Which of these 12 crystals of space group Cc has a density of 4.33 g/cm³, within 0.09 g/cm³? We calculate the density for one candidate at a time, using GFN1-xTB in tblite 0.8.0.

The mean atomic mass is already known for every candidate. Here it is:

```
candidate  mean atomic mass (u)
Al2GaP3                      36
Al3GaP4                      34
Ga3AlAs4                     67
Al3As2P                      44
Ga3InAs4                     78
Al2GaAs3                     58
SiSn                         73
Al3BP4                       27
SiGe3                        61
In4AsP3                      78
Si2GeN4                      26
AlGa2As3                     65
```

Here is a helpful pattern from earlier results: among crystals of space group Cc, the mean atomic mass and the density mostly rise together. So we let the mean atomic mass guide our choice.

1. We start with SiGe3. Its density comes out as 4.66 g/cm³.
2. The value is above the target. We move to a lower mean atomic mass and pick Al2GaAs3, with 58 u, which gives 4.30 g/cm³.

This crystal matches the target of 4.33 g/cm³, so we are done after two runs.